Determination of the biaxial strain in the (100) plane at which Al3CoNi (Imm2) attains a specified strain normal to the plane

The aim is to find the biaxial strain in the (100) plane at which Al3CoNi (Imm2) has a strain normal to the plane of 0.45 %, to within 0.08 %. Calculations were performed with PBEsol using VASP 6.6.1. Results exist for the settings -1, -0.5, +0.5 and +1 % only. Intermediate settings were not computed.

A first calculation at -1 % gives 0.86 %. As a crystal that is stretched in a plane usually gets thinner across it, and the value obtained so far was too high, the search continued with +0.5 %. The result was -0.38 %. From the last two points, a linear estimate puts the target at roughly -0.50 %. The nearest setting is -0.5 %, where the result is 0.41 %. The search therefore ends, having required three runs in total.